Using VASP with PBE, we locate the biaxial strain in its plane at which In4TeS3 (single layer) reaches a film height of 3.39 Å to within 0.01 Å. The available settings are limited to 0, +1, +2 and +3 %.

The first run, at 0 %, gives 3.53 Å. The result at the extreme setting exceeds the target, which leaves settings on a single side. Of these, +1 % is the next to run, and it returns 3.49 Å. A linear estimate from the last two runs places the target near +3.5 %. We run the closest available setting, +3 %, and obtain 3.40 Å. The result meets the target of 3.39 Å within the tolerance, so the search stops after three runs.